Using r2SCAN+D3(BJ) in GPAW, I searched for the biaxial strain in the (0001) plane that brings the density of BiTeCl (P6_3mc) to 6.187 g/cm³, within 0.006 g/cm³. The settings are limited to -0.8, 0, +0.8 and +1.6 %, so any run has to use one of them.

The first run, at 0 %, gave 6.265 g/cm³.

The value so far is too high. Since stretching a crystal usually lowers its density, I moved to +1.6 %, which gave 6.187 g/cm³. Since this lies within the tolerance, no further runs were needed. The search took two runs in total.